### Searching crystals that contain indium for a given band gap

Which of 14 crystals that contain indium has a band gap of 1.6 eV, within 0.1 eV? Candidates are calculated one by one with PBEsol in Quantum ESPRESSO.

For each candidate, earlier calculations have already given the volume per atom:

| candidate | structure | volume per atom (Å³) |
|---|---|---|
| ScInN2 | Pm | 11.828 |
| AlIn4Sb3P2 | R3m | 29.571 |
| Y6Sc4GaInN12 | C2/m | 12.902 |
| GaIn3N4 | Cm | 14.331 |
| Y2In3N5 | R-3m | 13.191 |
| InCuPtPb | F-43m | 18.656 |
| AlInHgTe2S2 | C2 | 28.494 |
| GaIn3SbP3 | Pmm2 | 25.860 |
| InHF2 | P4/mmm | 16.355 |
| Y6ScInN8 | R-3m | 13.671 |
| In6Au2Sn | P-3m1 | 25.369 |
| YScIn2N4 | R3m | 12.596 |
| YSc3Al3In2N9 | P31m | 10.851 |
| In4Ni7Au | P-6m2 | 14.204 |

Among crystals that contain indium, those with a larger volume per atom mostly have a smaller band gap, according to earlier results. The choice follows that.

1. First up: GaIn3SbP3. Result: 0.0 eV.
2. To bring the value up, the next candidate has a smaller volume per atom: YSc3Al3In2N9 (10.851 Å³). It returns 1.6 eV.

Done in two runs: this crystal is the one that was looked for.